At which strain along [001] under uniaxial stress does the minimum direct gap of LiInO2 (I4_1/amd) reach 4.00 eV, within 0.01 eV? We answer this with HSE06@PBE calculations in GPAW. We used structures previously relaxed at the PBEsol level. Runs can be performed at -2, -1, 0, +1 and +2 %, but not at any intermediate setting.

The first calculation, at −1 %, yields 4.08 eV.

That is above the target. A second run, at 0 %, gives 4.06 eV and shows the direction.

A straight line through the last two runs reaches the target at about +3.0 %. The nearest available setting, +2 %, gives 4.01 eV.

This matches the target of 4.00 eV within the tolerance, so the search ends.